Calculations with r2SCAN in VASP are used to find the biaxial strain in the (001) plane for which PtSn4 (Ccce) attains a volume per atom of 23.65 Å³, to within 0.06 Å³. The settings considered here are restricted to -3.6, -2.4, -1.2 and 0 %.

Starting at -3.6 %, the calculation gives 22.84 Å³. It is known that stretching a crystal usually gives it more volume. With the current value too low, the calculation was therefore repeated at -2.4 %, which yielded 23.24 Å³. From a straight line through the two most recent results, the target is expected at about -1.2 %. The run is made at -1.2 %, the nearest available setting, and gives 23.62 Å³. With this value, the target of 23.65 Å³ is met within the tolerance, so the search was ended after three runs.

The following table gathers every run reported here, in order of execution.

```
strain (%)  volume per atom (Å³)
-3.6                       22.84
-2.4                       23.24
-1.2                       23.62
```